The goal is a maximum zone-centre phonon frequency without LO shift of 286.95 cm⁻¹, within 2.00 cm⁻¹. We test 12 crystals that contain nickel one by one, using EAM in LAMMPS. The mean nearest-neighbour distance of the candidates, from earlier calculations, is listed below.

| candidate | structure | mean nearest-neighbour distance (Å) |
|---|---|---|
| Co3NiCu4 | P4/mmm | 2.5162 |
| Fe6NiCu | P4/mmm | 2.4824 |
| FeCo3Ni | Cm | 2.5024 |
| CoNi4 | C2/m | 2.4908 |
| Fe2NiPt | Cmmm | 2.5451 |
| FeCoNi2 | Pmm2 | 2.5040 |
| Fe3Ni2Pd | C2/m | 2.5125 |
| Co2NiPt3 | C2/m | 2.6041 |
| CoNi3Cu4 | R3m | 2.5101 |
| FeNi9 | P-6m2 | 2.4877 |
| FeNiPd2 | P2/m | 2.6407 |
| Ni3Pd | C2/m | 2.5203 |

This trend holds for crystals that contain nickel in earlier results: a larger mean nearest-neighbour distance mostly means a lower maximum zone-centre phonon frequency without LO shift. It guides the next choice.

1. First, CoNi3Cu4: the maximum zone-centre phonon frequency without LO shift is 303.90 cm⁻¹.
2. Since the value is too high, we try Fe2NiPt. Its mean nearest-neighbour distance of 2.5451 Å is larger. The result is 269.81 cm⁻¹.
3. A linear estimate from the last two results points to a mean nearest-neighbour distance near 2.5275 Å. The closest remaining candidate is Ni3Pd (2.5203 Å). Its result is 288.33 cm⁻¹.

The tolerance is met. The search is complete after three runs.